Using VASP 6.6.1 with r2SCAN, the formation energy is calculated for candidates from 9 crystals of four elements, one at a time, until one reaches -0.958 eV/atom within 0.100 eV/atom.

The mean atomic mass is already known for every candidate and is listed below.

```
candidate   structure  mean atomic mass (u)
SrCaHf2O6      P4/mmm                    58
Mg4PbTe4Se        R3m                    89
HfTiSi2Ge2         C2                    71
ScAlIn2N4         I-4                    45
CaTaPd4P4        C2/m                    77
Y3InP2N2       P4/mmm                    59
NaLi3C2O6        C2/m                    14
Ta3NbAs2P2         Cm                   106
BaZr2PbO6        P4mm                    62
```

The choice is guided by earlier results for crystals of four elements, in which a higher mean atomic mass usually accompanies a higher formation energy.

The search starts with Y3InP2N2, which gives -1.098 eV/atom. This is too low, so a crystal with a higher mean atomic mass comes next: BaZr2PbO6, whose mean atomic mass is 62 u. It gives -3.183 eV/atom. Contrary to expectation, BaZr2PbO6 takes the value further from the target, which shows that the mean atomic mass does not determine everything. The search goes on. With the value below the target, a candidate with a higher mean atomic mass is needed, and Ta3NbAs2P2 (106 u) gives -0.843 eV/atom. The result lies above the target. The next choice, Mg4PbTe4Se, has a lower mean atomic mass of 89 u and gives -0.951 eV/atom. That matches the target of -0.958 eV/atom to within tolerance, so this crystal is the one sought, found after four runs.